Search for the biaxial strain in the (010) plane that yields a target effective hole mass in Cd4PbSe5 (Imm2)

The biaxial strain in the (010) plane required for the effective hole mass of Cd4PbSe5 (Imm2) to reach 1.718 mₑ, within a tolerance of 0.001 mₑ, is located by a series of WC runs in SIESTA. The crystal structures had been relaxed beforehand with PBE. Only the settings -0.75, 0, +0.75 and +1.5 % were accessible to the calculations.

At 0 %, a value of 1.798 mₑ is obtained. The result is too high. Since a single run does not indicate which direction to take, a further calculation at −0.75 % is made, yielding 1.915 mₑ. A straight line through the last two runs reaches the target at about +0.51 %. The nearest available setting, +0.75 %, gives 1.719 mₑ. This result is within the tolerance, so the search was concluded.

All runs described above are listed in the table below in the order in which they were performed.

| strain (%) | hole mass (mₑ) |
|---|---|
| 0 | 1.798 |
| −0.75 | 1.915 |
| 0.75 | 1.719 |